**Which of the crystals that contain indium has the band gap we need**

Here is the search for a band gap of 1.4 eV, within 0.1 eV, among 12 crystals that contain indium. The band gap was calculated for one candidate at a time, with HSE06@PBE in GPAW. Bear in mind that the structures were relaxed with a different method, PBEsol, before these runs. Here are the candidates with their mean atomic mass, which we already know:

```
candidate           mean atomic mass (u)
AlInP2 (Pmc2_1)                    50.94
In2HgS4 (I-4)                      79.78
Na5InSe2S2 (P2_1)                  45.18
AlInAs2 (Pmc2_1)                   72.91
InAlSb2 (F-43m)                    96.33
YInN2 (P2_1/m)                     57.94
AlGa2InAsP3 (Imm2)                 56.14
AlGa4InAs6 (P3m1)                  72.52
NaIn2AgS4 (I-4)                    61.09
NaSrIn3P4 (P-43m)                  64.33
AlGaInB5N8 (Pm)                    23.60
Na2In2GeS6 (Cc)                    49.15
```

Past results for crystals that contain indium show the mean atomic mass and band gap moving in opposite directions for the most part, with a higher mean atomic mass generally meaning a smaller band gap. That shaped the order of the search.

1. I started with NaIn2AgS4, which came out at 2.1 eV.
2. With the result too high, I turned to AlInAs2, which has a higher mean atomic mass (72.91 u), and obtained 1.5 eV.

With 1.5 eV, AlInAs2 is within range of 1.4 eV, which ended the search after two runs.